Finding the pressure that sets the minimum optical phonon frequency of FeSi (P2_13)

This search looks for the pressure at which FeSi (P2_13) has a minimum optical phonon frequency of 230.9 cm⁻¹, within 0.9 cm⁻¹. Each run uses r2SCAN in GPAW 26.7.0. Runs are available only at 0, 4, 8 and 12 GPa.

Starting at 4 GPa, the calculation gives 232.5 cm⁻¹.

The value is above the target. The direction is not yet known. A second run at 8 GPa gives 236.5 cm⁻¹.

The step went the wrong way, so the search turns back. The run at 0 GPa gives 228.2 cm⁻¹.

No setting meets the target of 230.9 cm⁻¹. The two neighbouring settings 0 GPa and 4 GPa give results on either side of it. Both miss the tolerance. The best available setting is 4 GPa, which gives 232.5 cm⁻¹. Linear interpolation puts the target near 2.5 GPa.

All runs are listed below in the order they were made.

```
pressure (GPa)  min. optical phonon at Γ (cm⁻¹)
4                                         232.5
8                                         236.5
0                                         228.2
```